I searched 15 crystals of four elements for an elastic constant C13 of 30 GPa, allowing 6 GPa either way, calculating one candidate at a time with MACE-MPA-0 in MACE 0.3.16.

Each candidate's volume per atom is known from earlier calculations and is given in the following table.

```json
[
  {"candidate": "InCoAgPd3", "structure": "P3m1", "volume per atom (Å³)": 16.14},
  {"candidate": "HfHgCO", "structure": "P3m1", "volume per atom (Å³)": 16.73},
  {"candidate": "ZrNbSi2O8", "structure": "I-4m2", "volume per atom (Å³)": 11.11},
  {"candidate": "Zr2InBiTe2", "structure": "P-4m2", "volume per atom (Å³)": 25.35},
  {"candidate": "Fe2Co2NiPd", "structure": "P4/mmm", "volume per atom (Å³)": 12.24},
  {"candidate": "HfCoNiSi2", "structure": "I-4m2", "volume per atom (Å³)": 13.56},
  {"candidate": "Zn3Cd2Se4S", "structure": "R3m", "volume per atom (Å³)": 25.48},
  {"candidate": "TaNbCN", "structure": "P4/mmm", "volume per atom (Å³)": 11.07},
  {"candidate": "TaCrAlC", "structure": "P6_3mc", "volume per atom (Å³)": 12.97},
  {"candidate": "AlGaIn5N7", "structure": "R3m", "volume per atom (Å³)": 14.67},
  {"candidate": "SrCaCd2O4", "structure": "P4/mmm", "volume per atom (Å³)": 15.43},
  {"candidate": "Hf2ZnCuO6", "structure": "R3", "volume per atom (Å³)": 11.83},
  {"candidate": "TiNi3Ru3Mo", "structure": "P4mm", "volume per atom (Å³)": 13.23},
  {"candidate": "MgInAu2Sn", "structure": "P-6m2", "volume per atom (Å³)": 23.42},
  {"candidate": "Al3Ga2As3P2", "structure": "R3m", "volume per atom (Å³)": 22.36}
]
```

For crystals of four elements, the earlier data suggest a pattern: the volume per atom and the elastic constant C13 mostly move in opposite directions. So when I needed a lower elastic constant C13, I looked at candidates with a larger volume per atom. I calculated Zr2InBiTe2 first. The result was 51 GPa. That is too high, so I moved to a crystal with a larger volume per atom: Zn3Cd2Se4S, at 25.48 Å³. It gave 31 GPa. This crystal is the one I was looking for, so the search ends here.